Selecting a crystal by minimum direct gap from crystals that contain oxygen

The goal is a minimum direct gap of 6.912 eV, with a tolerance of 0.100 eV. We go through 11 crystals that contain oxygen one at a time and calculate the minimum direct gap with G0W0@PBE in VASP 6.6.1. All calculations use structures relaxed beforehand with r2SCAN.

The following table gives the mean atomic mass of the candidates, known before the search.

| candidate | structure | mean atomic mass (u) |
|---|---|---|
| K2TaBiO6 | Fm-3m | 56.41 |
| ZrGeO4 | I-4m2 | 37.98 |
| RbZnCO3F | P-6m2 | 32.84 |
| Sc2GaInO6 | R3 | 37.04 |
| BaO | rock salt | 76.66 |
| Nb2O5 | P2/m | 37.97 |
| Y2Si2O7 | C2/m | 31.45 |
| CaHfPb2O6 | P4mm | 72.90 |
| ZnCdGe2O6 | R3 | 41.90 |
| ScNbPb2O6 | P4/mmm | 64.83 |
| SiGe2SnO8 | Imm2 | 35.00 |

Earlier results for crystals that contain oxygen show that those with a higher mean atomic mass mostly have a smaller minimum direct gap. This guides the choice of the next candidate.

We start with Sc2GaInO6, which gives 4.746 eV. Too low, so we turn to Y2Si2O7, whose mean atomic mass of 31.45 u is lower. It gives 6.950 eV. This meets the target of 6.912 eV, and the search stops after two runs.